The biaxial strain in the (001) plane needed for a chosen mean nearest-neighbour distance in NiCu2Ag3Sn2 (Pmm2)

The question is at which biaxial strain in the (001) plane the mean nearest-neighbour distance of NiCu2Ag3Sn2 (Pmm2) reaches 2.7082 Å, within 0.0020 Å. We answer it with r2SCAN calculations in GPAW 26.7.0. The settings we can actually compute are -2.25, -1.5, -0.75 and 0 %, and no others.

Run one, at -1.5 %: 2.6970 Å. So far the result is too low. The physics helps here: stretching a crystal usually moves its atoms apart. Following that, we run -0.75 % and obtain 2.7080 Å. That lands within the tolerance around the target 2.7082 Å, and we stop.